Looking through crystals of four elements for a wanted effective hole mass

Search over 10 crystals of four elements for an effective hole mass of 0.471 mₑ, to within 0.060 mₑ. Calculations: LDA in SIESTA 5.4.2, one crystal at a time. The crystal structures used here come from relaxations done with PBEsol.

Previously calculated band gap per candidate:

| candidate | structure | band gap (eV) |
|---|---|---|
| TaNbAg2O6 | R3 | 1.546 |
| Zn2CdHgS4 | P3m1 | 0.736 |
| AlGaP2Se8 | C2 | 0.864 |
| Zn3BeSeS3 | R3m | 2.049 |
| Sc2Si3N4O3 | P-42_1m | 2.299 |
| Si2GeSnO8 | P2/m | 2.215 |
| ScInC3N6 | R3c | 2.613 |
| YGa2BN4 | Cm | 1.221 |
| Sc2AlInN4 | R-3m | 1.262 |
| In6AsPO8 | P23 | 0.308 |

For crystals of four elements, a larger band gap has mostly gone with a larger effective hole mass in earlier results. This guides the choice here.

1. Started with YGa2BN4. Its effective hole mass comes out at 1.402 mₑ.
2. Since the last result is too high, tried In6AsPO8 (a smaller band gap, 0.308 eV) and got 0.240 mₑ.
3. The last two results, joined by a straight line, meet the target at a band gap of about 0.489 eV. Of the remaining crystals, Zn2CdHgS4 (0.736 eV) is closest. It gives 0.308 mₑ.
4. That is below the target. Moved to a larger band gap with AlGaP2Se8, at 0.864 eV. Result: 0.446 mₑ.

This is the crystal sought (target 0.471 mₑ). Search stopped after four runs.